This search concerns AlAs (zinc blende): which pressure gives a volume per atom of 21.95 Å³, within 0.04 Å³? Each run is a PBEsol calculation in Quantum ESPRESSO. We can only run the calculations at 0, 1, 2 and 3 GPa.

We start at 0 GPa and get 22.83 Å³. Our value is too high, and pressure lowers the volume per atom. The search therefore moves to 2 GPa, where we get 22.24 Å³. Following a straight line through the two latest results, the target should lie near 3.0 GPa. The run at 3 GPa, the nearest setting, gives 21.97 Å³. The result matches the target within the tolerance, so we stop here.